Candidates: 10 crystals of space group R-3m. Wanted: a mean nearest-neighbour distance of 2.307 Å, tolerance 0.030 Å. The mean nearest-neighbour distance is computed candidate by candidate with PBE in GPAW 26.7.0.

Each candidate's mean atomic mass is known in advance:

| candidate | mean atomic mass (u) |
|---|---|
| KCrSe2 | 62 |
| Y2MgB6 | 30 |
| Sc2SeC | 45 |
| B13C2 | 11 |
| NiCu5 | 63 |
| NaInS2 | 50 |
| NaYO2 | 36 |
| Cd | 112 |
| InFe2Co4Si | 61 |
| Fe4Ni2Pt | 77 |

Earlier results for crystals of space group R-3m show a trend. Those with a higher mean atomic mass mostly have a larger mean nearest-neighbour distance. This guides the choice of the next candidate.

First: NaInS2. Result: 2.727 Å.

The result is above the target. B13C2 has a lower mean atomic mass (11 u) and is tried next. It gives 1.638 Å.

By a straight line through the last two points, the target lies at a mean atomic mass of about 35 u. The next pick is NaYO2 (36 u), which gives 2.358 Å.

The two latest results on a straight line point to a mean atomic mass near 34 u. Of the remaining crystals, Y2MgB6 is closest, with 30 u. It gives 2.087 Å.

Search ended without a match. From the results so far and the search rule, the wanted crystal should have a mean atomic mass between 30 u and 36 u. No untried candidate has a mean atomic mass in that range. Closest result: NaYO2, at 2.358 Å.